The aim is to find, among 13 crystals that contain boron, one whose elastic constant C13 comes to 161 GPa, within 5 GPa. I ran PBEsol in VASP for one candidate at a time.

Here are the candidates with their volume per atom, as found in earlier calculations:

| candidate | structure | volume per atom (Å³) |
|---|---|---|
| InBP2 | R3m | 17.86 |
| HfTi3B8 | P6/mmm | 8.76 |
| Zn2AgBO4 | I-42m | 10.37 |
| LiBS2 | I-42d | 14.49 |
| YB2C2 | P4/mbm | 9.97 |
| OsB2 | P6_3/mmc | 8.99 |
| Ga2InB2P5 | I-4m2 | 17.20 |
| CrB | I4_1/amd | 8.13 |
| Al2GaBN4 | I-42m | 9.35 |
| ScBO3 | R-3c | 9.98 |
| BAsO4 | I-4 | 11.61 |
| GaB2P3 | I-4m2 | 14.07 |
| AlGaB2N4 | P3m1 | 8.36 |

I chose candidates using a trend from earlier results for crystals that contain boron. Within this group, a larger volume per atom is mostly accompanied by a lower elastic constant C13.

I calculated AlGaB2N4 first. The result was 111 GPa. The result was below the target, so the next run was CrB, with its smaller volume per atom of 8.13 Å³. It gave 162 GPa. This crystal is the one I was looking for, so the search ends here.